We seek the biaxial strain in the (0001) plane at which GaIn3O6 (R3) has a volume per atom of 12.53 Å³, to within 0.02 Å³. The answer comes from PBE calculations run in the unnamed plane-wave code. Runs can be carried out at -1.2, 0, +1.2 and +2.4 %, and at no other setting.

Starting at +2.4 %, the calculation returns 12.70 Å³.

Because stretching a crystal usually gives it more volume, the search can respond to a value that is too high in a definite way. It continues with 0 %. That run gives 12.37 Å³.

Drawing a straight line through the two latest points places the target near +1.2 %. The run is made at +1.2 %, the nearest available setting, and gives 12.53 Å³.

This lies within the tolerance of the target, and the search ends.